Target for Hf2Sn2Se5S3 (Pm): lattice parameter a of 6.5740 Å, tolerance 0.0200 Å. The setting varied is share of Se replaced by Te. Calculations use PBE+D3(BJ) in VASP. Only 0, 20, 60, 80 and 100 % are open for calculation.

Run 1: 20 %, result 6.6573 Å. Result too high, direction unknown. At 0 %: 6.5695 Å.

This result is close enough to 6.5740 Å, and the search ends. Interpolated setting for exactly 6.5740 Å: about 1.0 %.